Which shear strain between [001] and [010] gives HfTiO4 (P2_1/c) an effective hole mass of 2.546 mₑ, within 0.008 mₑ? Runs with WC in SIESTA settle it. The available settings are 0, +2.25, +4.5 and +6.75 %, and no others can be run.

Starting at 0 % gives 2.524 mₑ. Starting at the extreme setting left a value that is too low. Every remaining setting lies on one side. The next run uses +2.25 % and gives 2.548 mₑ.

This meets the target of 2.546 mₑ within the tolerance, and the search ends after two runs. By interpolation, 2.546 mₑ itself corresponds to about +2.06 %.